Among 10 films that contain zinc, one with an ionisation energy of 5.222 eV, within 0.070 eV, was sought. Each candidate was calculated in turn with LAK in VASP. The structures used here came from an earlier relaxation with PBEsol. Earlier calculations had already given the band gap of every candidate. These values are listed below.

| candidate | crystal structure | film | band gap (eV) |
|---|---|---|---|
| Mg3ZnSn2O6(100) | – | 13 Å, Sn at the surface | 2.1 |
| Zn3HgS4(010) | Cm | 3.9 Å | 3.0 |
| Mg2ZnCdS4(11-20) | R-3m | 3.7 Å | 3.2 |
| Mg3ZnSnO5(100) | – | 9 Å, Sn at the surface | 1.1 |
| Mg4ZnO5(100) | – | 9 Å, Mg at the surface | 0.3 |
| ZnHg4Se5(11-20) | R3m | 6.4 Å | 1.2 |
| Zn5TeSeS3(100) | Imm2 | 3.9 Å | 2.2 |
| MgZnNF(11-20) | P-6m2 | 7.0 Å | 1.7 |
| ZnCdTeSe(11-20) | P3m1 | 4.3 Å | 2.8 |
| ZnSe(10-10) | wurtzite | 13.8 Å | 2.5 |

For films that contain zinc, a larger band gap had mostly gone with a higher ionisation energy in earlier results, and this was used to decide which candidate to try.

The search began with ZnCdTeSe(11-20), which gave 5.939 eV. The value was above the target. A smaller band gap was needed, and MgZnNF(11-20), at 1.7 eV, gave 4.734 eV. Drawing a straight line through the last two results gave a band gap of about 2.1 eV. Mg3ZnSn2O6(100), at 2.1 eV, was closest among those left and gave 5.138 eV. By a straight line through the last two points, the target lay at a band gap of about 2.2 eV. Among the remaining candidates Zn5TeSeS3(100) was nearest (2.2 eV) and gave 5.182 eV. This was the crystal that was sought, and the search stopped after four runs.